Screening of crystals that contain chlorine for a wanted density

Calculations with PBE+D3 in CP2K are made for one candidate at a time, to find which of 12 crystals that contain chlorine has a density of 3.952 g/cm³ within 0.200 g/cm³.

Each candidate is listed below with its mean atomic mass, known in advance.

```
candidate            mean atomic mass (u)
SiGeAs2Cl2 (C2)                        54
CaMgCd2Cl8 (P2/m)                      48
CaCl2 (fluorite)                       37
CsRbIn2BrCl5 (Imm2)                    71
Bi4PClO4 (C2/m)                        97
CaMgCl4 (C2/m)                         34
MgZnCl4 (C2/m)                         39
CsRbBrCl (P4/mmm)                      83
Ag2AuCl3 (P-3m1)                       87
InCuCl4 (C2/m)                         53
Sr2NCl (R-3m)                          56
Cs2GeSnBrCl5 (Pmmm)                    71
```

Earlier results for crystals that contain chlorine show that a higher mean atomic mass mostly goes with a higher density. This is used to guide the choice.

The search starts with Bi4PClO4, giving 8.265 g/cm³. The value lies above the target. The next candidate, CaMgCd2Cl8, has a lower mean atomic mass (48 u) and yields 3.142 g/cm³. With a straight line through the last two results, the target is placed at a mean atomic mass of about 56 u. Of the candidates left, Sr2NCl is nearest, at 56 u, and the result is 4.052 g/cm³. With this result, the search is concluded. This crystal meets the target.